At which pressure does the density of states near the Fermi level of CdCuS2 (P-4m2) reach 0.77 states/eV per atom, within 0.01 states/eV per atom? This section answers the question with PBE calculations in PySCF. The runs can only be made at the following settings: 0, 2, 4 and 6 GPa.

A first calculation at 0 GPa yields 0.80 states/eV per atom. The first run was made at an extreme setting, and the result was above the target. This leaves settings on one side only. We therefore try 4 GPa next and obtain 0.73 states/eV per atom.

Following a straight line through the last two points, the target should lie near 1.7 GPa. So the next run is at 2 GPa, the closest setting, and gives 0.76 states/eV per atom. With this result close enough to 0.77 states/eV per atom, the search ends after three runs.

The runs discussed above are gathered in the following table, listed in the order they were carried out.

| pressure (GPa) | DOS within 0.2 eV of the Fermi level (states/eV per atom) |
|---|---|
| 0 | 0.80 |
| 4 | 0.73 |
| 2 | 0.76 |